Which of 12 aluminium-doped crystals has a maximum gap near the Fermi level of 0.491 eV, within 0.090 eV? To find out, we calculate the maximum gap near the Fermi level with PBEsol in VASP 6.6.1 for one candidate after another.

The distance to the site's neighbours of each candidate is known from earlier calculations and is listed below.

```
candidate,crystal structure,defect,mean distance to neighbours (Å)
Si2CO2,–,"Al-doped, sheet, cell of 20 atoms",1.8806
CdSe,zinc blende,"Al-doped, cell of 32 atoms",2.4442
TlPbI3,Cmcm,"Al-doped, cell of 30 atoms",2.9317
CdZnS2,P-4m2,"Al-doped, cell of 32 atoms",2.2975
ZnS,P6_3mc,"Al-doped, +1.6% biaxial strain in the (0001) plane, cell of 32 atoms",2.3022
SiGe2SnO8,Imm2,"Al-doped, cell of 36 atoms",1.9231
K2CdSe2O6,R-3m,"Al-doped, cell of 44 atoms",1.6956
Mg2Zn3O5,Cm,"Al-doped, cell of 30 atoms",1.8019
TiO2,I4_1/amd,"Al-doped, +2.4% biaxial strain in the (001) plane, cell of 24 atoms",1.7624
SiPbC2,P-4m2,"Al-doped, cell of 32 atoms",2.0399
In2CdO4,spinel,"Al-doped, cell of 28 atoms",1.8658
Mg2SiSnN4,C2,"Al-doped, cell of 32 atoms",1.8888
```

We rely on a trend seen in earlier results for aluminium-doped crystals. Those with a larger distance to the site's neighbours mostly have a smaller maximum gap near the Fermi level. The first candidate is Al-doped Mg2SiSnN4, whose maximum gap near the Fermi level comes out at 2.031 eV. The result lies above the target, so the search moves to a larger distance to the site's neighbours. Al-doped CdSe, at 2.4442 Å, gives 0.499 eV. That matches the target of 0.491 eV, so this crystal is the one sought.